We used VASP 6.6.1 with PBEsol to work out which share of Pt replaced by Pd gave PtS (P4_2/mmc) a shear modulus of 34.11 GPa, allowing 0.70 GPa either way. Only the settings 0, 25, 50, 75 and 100 % are admissible for the calculations.

At 100 %, the starting point, the calculation gave 20.14 GPa. That first run, at the outermost setting, gave a value that was too low. Nothing lay past it, so we went the other way to 75 %, and the result was 23.18 GPa. The last change helped but fell short, so the next run went further, at 25 %, and gave 30.30 GPa. Since the last step had not gone far enough, we went on past it to 0 %. That gave 33.84 GPa. So we had hit the target within the tolerance and stopped.

All of the runs from above are collected in the table below, first to last.

| share replaced (%) | shear modulus (GPa) |
|---|---|
| 100 | 20.14 |
| 75 | 23.18 |
| 25 | 30.30 |
| 0 | 33.84 |